**Search for a target volume per atom in a set of crystals that contain manganese**

This brief records a search among 15 crystals that contain manganese for a volume per atom of 14.61 Å³ (tolerance 0.40 Å³). Each candidate is calculated in turn with the unnamed code at the PBEsol level. The mean atomic mass of each candidate is already known and is listed below.

| candidate | structure | mean atomic mass (u) |
|---|---|---|
| BaMn2Si2 | I4/mmm | 60.68 |
| MnBiO3 | R3c | 62.38 |
| VMn2PO7 | Cm | 27.62 |
| Mn3AlC | Pm-3m | 40.76 |
| MnRhSb | half-Heusler | 93.20 |
| Mn3In2Re3C2 | Pmmm | 97.71 |
| MnPtSb | half-Heusler | 123.93 |
| MnNi6Pt | P4/mmm | 75.27 |
| MnCoSb4 | P2/m | 100.15 |
| MnCoSeC | Pmn2_1 | 51.21 |
| Mn3Co2RuGe6 | Cmmm | 68.29 |
| HfMn3Fe3Ge6 | P2 | 72.82 |
| SrMnSO6 | P312 | 30.07 |
| MnCu3Se2S2 | Cmm2 | 58.45 |
| CaMnBi2 | P4/nmm | 128.24 |

Earlier results for crystals that contain manganese show that those with a higher mean atomic mass mostly also have a larger volume per atom. This relation guides the choice of the next candidate.

The first candidate is MnCoSeC, with a volume per atom of 12.00 Å³. The result is too low, so a crystal with a higher mean atomic mass is taken next: Mn3Co2RuGe6, with a mean atomic mass of 68.29 u. It gives 14.46 Å³. This candidate satisfies the target within the tolerance, which completes the search after two runs.